Goal: find the pressure at which the lattice parameter a of CoIrRu2Si8 (R3m) reaches 3.746 Å, within 0.005 Å. Calculated with PBEsol in VASP. The available settings are 0, 3, 6 and 12 GPa. Nothing in between can be run.

Run 1, at 0 GPa, gives 3.800 Å. 3 GPa is next, because pressure usually shortens the lattice parameters and the value so far is too high. It gives 3.771 Å. By a straight line through the last two points, the target lies at about 5.6 GPa. The run at 6 GPa, the closest setting available, gives 3.747 Å. This meets the target of 3.746 Å. Done after three runs.

Table of runs, in order:

| pressure (GPa) | a (Å) |
|---|---|
| 0 | 3.800 |
| 3 | 3.771 |
| 6 | 3.747 |